The density of SrTiO3 (R-3) depends on the biaxial strain in the (10-10) plane. We look for the setting that gives 4.36 g/cm³, within 0.01 g/cm³. Each run uses rigid-ion Morse in LAMMPS. We restrict the search to the settings we can compute, which are -1.5, 0, +1.5 and +3 %.

We start at 0 %. The result is 4.45 g/cm³. Here stretching a crystal usually lowers its density. Our result is too high, so +3 % is the sensible next step. It yields 4.28 g/cm³. We draw a straight line through the last two results. It hits the target near +1.6 %. We run at +1.5 %, the closest setting, and get 4.36 g/cm³. This meets the target of 4.36 g/cm³. The search ends.